### Tuning the electron affinity of MgS (wurtzite) by thickness of a film with (10-10) faces

The aim was to find the thickness of a film with (10-10) faces at which MgS (wurtzite) attained an electron affinity of 3.335 eV within 0.002 eV. Calculations were performed with WC in GPAW 26.7.0. All calculations used structures previously relaxed with r2SCAN. Only the settings 3.5, 7, 10.5 and 13.9 Å were available for the calculations.

A first calculation was performed at 3.5 Å and yielded 2.595 eV. Since the opening run at an outermost setting fell short of the target, the search continued on the one remaining side, with 10.5 Å, which yielded 3.329 eV. The last step went in the right direction but not far enough, so the next run was made further on, at 13.9 Å. It gave 3.335 eV. This met the target of 3.335 eV within the tolerance, completing the search after three runs.